**A crystal with a chosen maximum atomic spin moment among films with (111) faces**

Among 10 films with (111) faces, which one has a maximum atomic spin moment of 1.226 μB to within 0.080 μB? I find out by calculating candidates one by one with LDA (VWN), in FLEUR. The structures used here had been relaxed beforehand with PBE, not with the method of the calculations themselves.

For each candidate, the table gives its density of states near the Fermi level from earlier calculations.

| candidate | crystal structure | film | DOS within 0.2 eV of the Fermi level (states/eV per atom) |
|---|---|---|---|
| Co(111) | – | 14 Å, Co at the surface | 1.15 |
| VPt3(111) | Cu3Au type | 13.6 Å | 1.22 |
| Fe5Ni9Pt6(111) | – | 10 Å, Pt at the surface | 0.86 |
| CoPd3(111) | Cu3Au type | 4.5 Å | 1.64 |
| FePd3(111) | Cu3Au type | 6.7 Å | 1.03 |
| Co5Pt2(111) | – | 14 Å, Pt at the surface | 1.09 |
| Co5Ni2(111) | – | 14 Å, Ni at the surface | 1.29 |
| MnPt3(111) | Cu3Au type | 6.8 Å | 1.17 |
| Ni(111) | fcc | 4.1 Å | 2.10 |
| Fe5Ni9Pd6(111) | – | 10 Å, Pd at the surface | 0.85 |

Earlier results for films with (111) faces show that those with a higher density of states near the Fermi level mostly have a smaller maximum atomic spin moment, and I use this to guide the choice.

1. I start with Co5Pt2(111) and obtain 1.807 μB.
2. Too high. I therefore pick VPt3(111), whose density of states near the Fermi level is higher at 1.22 states/eV per atom, and obtain 1.272 μB.

This crystal meets the target of 1.226 μB, so the search ends here.